The question addressed here is at which pressure the volume per atom of GdScFe4 (F-43m) reaches 13.894 Å³, within 0.050 Å³, and it is answered by PBEsol calculations in VASP. Calculations are available only at 0, 3, 6 and 12 GPa, so the answer can be given only in terms of these settings.

The first setting tried is 12 GPa, which gives 13.211 Å³.

It is established that pressure lowers the volume per atom. As the value found up to this point is too low, the search continued at 3 GPa, where the calculation gave 13.915 Å³.

The result is thus within the tolerance, which concludes the search after two runs.

If one interpolates between the runs, exactly 13.894 Å³ is expected at about 3.27 GPa.